Which of 11 crystals that contain hafnium has a volume per atom of 21.3 Å³, within 0.5 Å³, is settled here by calculating the candidates one after another with PBE in VASP.

Already known for all candidates, the mean atomic mass is collected in the table below.

```
candidate  structure  mean atomic mass (u)
Hf4Cl          Im-3m                   150
Hf2Si3N         R-3m                    76
Hf3S5          Pm-3m                    87
HfSiO4         I-42m                    45
Hf4C            P2/m                   145
Hf3NbO         Pm-3m                   129
Hf3N        P6_3/mmc                   137
LaHfO           P3m1                   111
ZrHfSe4       P6/mmm                    98
Hf2H3          Pm-3m                    72
HfBeP2        P6/mmm                    62
```

Among crystals that contain hafnium, a higher mean atomic mass has mostly gone with a larger volume per atom in earlier results, and the choice of candidates follows this.

With Hf3S5 as the first candidate, the result is 17.7 Å³. The result is too low, so the next candidate should have a higher mean atomic mass: LaHfO, at 111 u, which gives 21.5 Å³. The tolerance is satisfied, which identifies this crystal as the one the search was looking for.